The aim here is to find the biaxial strain in the (100) plane at which TaNbAs2 (Imm2) has a mean nearest-neighbour distance of 2.6168 Å, give or take 0.0020 Å, using calculations with PBEsol in CP2K 2026.2. Any answer has to come from a short list, since runs are available at 0, +0.8, +1.6 and +2.4 % and nowhere in between.

The opening run is made at 0 % and returns 2.6133 Å. At this point the value is too low. It is well established that stretching a crystal usually moves its atoms apart, so +0.8 % is the sensible next step. It gives 2.6215 Å. No setting meets the target of 2.6168 Å. It lies between the values for the adjacent settings 0 % and +0.8 %, and both fall outside the tolerance. 0 % comes closest, with 2.6133 Å. A simple linear interpolation puts the crossing point at around +0.34 %.